Among 15 crystals that contain indium, I looked for a minimum direct gap of 1.896 eV to within 0.060 eV, calculating one candidate at a time with LDA in SIESTA. The geometries were relaxed beforehand, using PBEsol. The table gives the mean atomic mass of each candidate, which I knew beforehand:

| candidate | structure | mean atomic mass (u) |
|---|---|---|
| AlGaIn2S6 | P-6m2 | 51.9 |
| MgIn2O4 | spinel | 45.4 |
| AlIn3O6 | R3 | 46.7 |
| Al3InN4 | P3m1 | 31.5 |
| InF3 | R-3c | 43.0 |
| Sc4GaInN6 | Pm | 37.4 |
| Al2InAs2P | I-4m2 | 58.3 |
| AlIn6BN8 | P-42m | 52.4 |
| InAlN2 | R-3m | 42.5 |
| Al2InAs3 | I-4m2 | 65.6 |
| MgZnIn4O8 | F-43m | 48.4 |
| Al2InN3 | I-4m2 | 35.1 |
| ScIn2N3 | P-3m1 | 52.8 |
| Al3In2AsP4 | R3m | 50.9 |
| Ca2YInSe5 | Cmc2_1 | 75.4 |

For crystals that contain indium, earlier results show a clear tendency: a higher mean atomic mass mostly comes with a smaller minimum direct gap. I let this guide the choice. The first candidate is InAlN2, and its minimum direct gap comes out as 2.120 eV. That is too high, so next comes a crystal with a higher mean atomic mass: MgIn2O4, with 45.4 u. It gives 1.871 eV. This is the crystal I was looking for, and the search ends after two runs.